Using SevenNet 0.13.0 with SevenNet-0, we search for the strain along [010] under uniaxial stress at which the volume per atom of Na2IrO3 (C2/m) equals 11.69 Å³ to within 0.01 Å³. Keep in mind that runs are possible at -2.4, -1.2, 0, +1.2 and +2.4 % and at no other settings.

At -1.2 %, the first calculation yields 11.75 Å³. We know that stretching a crystal usually gives it more volume. With the current value too high, this points to -2.4 % as the next setting, and the run there gives 11.70 Å³. With this, the target of 11.69 Å³ is met within the tolerance, and we stop.